The aim is to identify which of 14 crystals that contain silicon has a longitudinal speed of sound of 6.89 km/s within 0.20 km/s. Candidates are calculated one after another with PBE in VASP. The following table lists the mean nearest-neighbour distance of every candidate, as known from earlier calculations.

```
candidate   structure  mean nearest-neighbour distance (Å)
SiO2           P6_222                                 1.62
Ir3Si      Cu3Au type                                 2.71
FeSi2          P4/mmm                                 2.35
ZnSiCl6           R-3                                 2.28
NiRuSi2        P4/mmm                                 2.48
SiSn3           P-4m2                                 2.72
Si2P2O         Cmc2_1                                 1.90
Si7Ge           I-42m                                 2.37
TiSiO4           Pmma                                 1.69
Sc3GaSi         Pm-3m                                 2.69
Si5Pb            P3m1                                 2.41
Si5Sn            P3m1                                 2.40
SiGe2SnO8        Pmmm                                 1.89
Ta2NbSi6         C222                                 2.58
```

Among crystals that contain silicon, earlier results show that the longitudinal speed of sound is mostly lower where the mean nearest-neighbour distance is larger. The candidates are chosen with this in mind. A first calculation is made for Ir3Si, yielding 5.18 km/s. The last result falls short of the target. A candidate with a smaller mean nearest-neighbour distance is therefore calculated: FeSi2 (2.35 Å), which yields 8.38 km/s. From the last two results, a linear estimate points to a mean nearest-neighbour distance of roughly 2.52 Å. Among those left, NiRuSi2 is closest with 2.48 Å. It returns 6.45 km/s. Drawing a straight line through the last two points, the target should sit near a mean nearest-neighbour distance of 2.45 Å. Si5Pb is nearest among those left, with 2.41 Å, and comes out at 5.31 km/s. Contrary to expectation, Si5Pb gives a value further from the target. This indicates that the mean nearest-neighbour distance is not all that counts, and further candidates are considered. A smaller mean nearest-neighbour distance is sought in the next candidate because the last result lies below the target. This leads to Si7Ge, with 2.37 Å, which gives 7.88 km/s. The last result exceeds the target. A candidate with a larger mean nearest-neighbour distance is therefore calculated: Si5Sn (2.40 Å), which yields 6.74 km/s. The target is thereby met within the tolerance, and this crystal is taken as the one looked for.